## Selecting from crystals that contain silver a crystal with a wanted mean nearest-neighbour distance

Problem: 16 crystals that contain silver are candidates for a mean nearest-neighbour distance of 2.53 Å, within 0.05 Å. We calculate them one by one with PET-MAD-S 1.6 in UPET. The candidates, with their known mean atomic mass:

| candidate | mean atomic mass (u) |
|---|---|
| InAg (P3m1) | 111 |
| NiCu2Ag (P2_1/m) | 73 |
| Ba2Ag2BiSb (P-3m1) | 137 |
| TlAgTe2 (I-4m2) | 142 |
| Ag2SeC2SN2 (Pm) | 47 |
| Ag3Sn (P6_3/mmc) | 111 |
| AlAgW2O8 (C2/c) | 53 |
| TiAlAgRu (I-4m2) | 71 |
| In8CuAg3 (C222) | 109 |
| AlAgSeS (I2_12_12_1) | 61 |
| LiAgF4 (P2_1/c) | 32 |
| Cs2K2Ag2BiSb (Pm) | 111 |
| LiTa2AgS6 (Cmmm) | 67 |
| AgI (rock salt) | 117 |
| AgI (Cmcm) | 117 |
| LiAg (Cmcm) | 57 |

Guide: in earlier results for crystals that contain silver, the mean nearest-neighbour distance is mostly larger where the mean atomic mass is higher. Candidate 1 is AlAgW2O8, which gives 1.87 Å. Since the value is too low, In8CuAg3 follows, its mean atomic mass being higher at 109 u. It yields 2.86 Å. This is too high, so a crystal with a lower mean atomic mass comes next: NiCu2Ag, with a mean atomic mass of 73 u. It gives 2.52 Å. This crystal meets the tolerance and ends the search.